Target: a mean nearest-neighbour distance of 2.76 Å, with a tolerance of 0.02 Å. Candidates: 15 crystals that contain platinum. Each is calculated in turn with PET-OMAD-S in UPET. The mean atomic masses of all candidates are available beforehand and listed here:

```
candidate        structure  mean atomic mass (u)
PdPt3Si2Ge2             Cc                   112
InPt2P              Pmn2_1                   134
Pd5Pt3Si4Ge4            Cm                    95
NiPt2Ru             P4/mmm                   137
ScPtSb        half-Heusler                   121
PtSn2             fluorite                   144
Pd2Pt2Si3Ge             Pm                    95
Ti3PtSi4                Pm                    56
K2PtI6              P4/mnc                   115
Cd8Cu3Pt             Pm-3m                   107
PtPb4                 Ccce                   205
ZnPtTeSe            P4/mmm                   117
LiAgPtSn             F-43m                   107
AuPt             CsCl type                   196
Ta3Nb3AlPt              R3                   130
```

For crystals that contain platinum, earlier results show that the mean nearest-neighbour distance is mostly larger where the mean atomic mass is higher. We let this guide the search.

We start with NiPt2Ru. Its mean nearest-neighbour distance comes out as 2.67 Å. That's too low, so next is a crystal with a higher mean atomic mass: AuPt, at 196 u. It gives 2.75 Å. The value is within the tolerance, so the search ends with this crystal after two runs.